This section records a search for the pressure at which the volume per atom of La2SnS2N2 (P-6m2) equals 19.45 Å³ to within 0.03 Å³. All runs used PET-OMAD-S in UPET 0.3.1. The answer has to come from runs at 0, 1, 2 and 3 GPa, as I cannot run at any other setting.

At 0 GPa, the first run gives 20.12 Å³. So far the value is too high. Since pressure lowers the volume per atom, I moved to 1 GPa, which gives 19.88 Å³. A straight line through the two latest runs points to about 2.8 GPa. The nearest available setting is 3 GPa, where I obtained 19.46 Å³. The result meets the target of 19.45 Å³ within the tolerance, so the search ends after three runs.